Tuning the effective electron mass of SnPHO3 (single layer) by strain along the line at right angles to a shortest lattice vector under uniaxial stress

SnPHO3 (single layer): vary strain along the line at right angles to a shortest lattice vector under uniaxial stress until the effective electron mass is 1.67 mₑ (tolerance 0.01 mₑ). Calculated with r2SCAN using VASP 6.6.1. Runs are available only at 0, +0.75, +1.5 and +2.25 %.

Run 1, at +1.5 %: 1.58 mₑ. Too low. One run does not show the direction, so a second run at 0 %: 1.46 mₑ. A line through the last two results gives about +2.62 %. Nearest setting is +2.25 %, result 1.67 mₑ. That meets the tolerance. No further runs needed.